Target density for HfTiPb2O6 (P4mm): a search over the biaxial strain in the (100) plane

The aim here is to find the biaxial strain in the (100) plane that gives HfTiPb2O6 (P4mm) a density of 9.17 g/cm³ within 0.02 g/cm³. All calculations were done with r2SCAN in the unnamed code. Only -1.5, -0.75, 0, +0.75 and +1.5 % can be used as settings.

The first run, at +1.5 %, gives 8.83 g/cm³. At this point the result was too low. It is known that stretching a crystal usually lowers its density, so the next run used +0.75 % and gave 8.93 g/cm³. Drawing a straight line through the two most recent results puts the target at roughly -1.05 %. The nearest setting I can use is -0.75 %. It gives 9.11 g/cm³. A linear estimate from the last two points gives about -1.25 %, so I chose the nearest available setting, -1.5 %. This yields 9.20 g/cm³. Between the neighbouring settings -1.5 % and -0.75 % the result crosses the target of 9.17 g/cm³, but neither run falls within the tolerance. Of the two, -1.5 % is closer, at 9.20 g/cm³. Interpolating linearly, I estimate that the target would be reached at about -1.25 %.

The following table gives the complete sequence of runs described above.

```
strain (%),density (g/cm³)
1.5,8.83
0.75,8.93
-0.75,9.11
-1.5,9.20
```